# Finding the right formation energy among crystals that contain titanium

Calculations with r2SCAN in VASP, made one candidate at a time, are used to find which of 11 crystals that contain titanium reaches a formation energy of -0.79 eV/atom, within 0.10 eV/atom. The candidates and their known values of mean atomic mass are these:

```
candidate           mean atomic mass (u)
TiTaVWC2 (Pm)                       81.3
TiAlN2 (P4/nmm)                     25.7
Ti3Au (Pm-3n)                       85.1
TiAl5Ru6 (Cmmm)                     65.8
TiAl3 (Cu3Au type)                  32.2
Ti4Ta3VC8 (C2/m)                    55.1
Ti3TaGe2 (I4mm)                     78.3
TiNb2Mo3 (P4/mmm)                   86.9
SrCaTi2O6 (I-42m)                   31.9
MgTiO3 (R3m)                        24.0
Ti3Al8Mo (Amm2)                     38.0
```

Among crystals that contain titanium, a higher mean atomic mass has usually gone hand in hand with a higher formation energy. That pattern steers the search.

The first candidate is Ti3Au, with a formation energy of -0.40 eV/atom.

Since the value is above the target, a crystal with a lower mean atomic mass comes next. Ti3TaGe2, whose mean atomic mass is 78.3 u, yields -0.56 eV/atom.

A straight line through the last two points suggests a mean atomic mass near 68.5 u. Of those left, TiAl5Ru6 (65.8 u) comes closest, and yields -0.77 eV/atom.

That settles it: this is the crystal that meets the target of -0.79 eV/atom.